## Target mean nearest-neighbour distance for Zn7CdTe8 (R3m): search over biaxial strain in the (0001) plane

Using VASP with PBE, we vary the biaxial strain in the (0001) plane for Zn7CdTe8 (R3m) until its mean nearest-neighbour distance comes to 2.689 Å, within 0.001 Å. The available runs cover -1, 0, +1 and +2 % and no other settings.

The first run, at 0 %, gives 2.684 Å.

The current result is too low, and stretching a crystal usually moves its atoms apart. The search accordingly continues with +2 % and obtains 2.689 Å. With this, the target is met and the search is complete.